Runs with r2SCAN in GPAW are used to find the share of Al replaced by In at which the volume per atom of Al (fcc) equals 18.2 Å³ within 0.5 Å³. Calculations are available only at the following settings: 0, 25, 50, 75 and 100 %.

The first run, at 75 %, gives 23.8 Å³. The value is above the target, but the direction is not yet known, so we try 100 %. This gives 26.1 Å³. From the last two runs, a linear estimate gives about 14 %. The closest available setting, 25 %, yields 18.4 Å³. With this value inside the tolerance, no further runs are needed.

For reference, the runs are repeated below in the sequence in which they were performed.

```
share replaced (%)  volume per atom (Å³)
75                                  23.8
100                                 26.1
25                                  18.4
```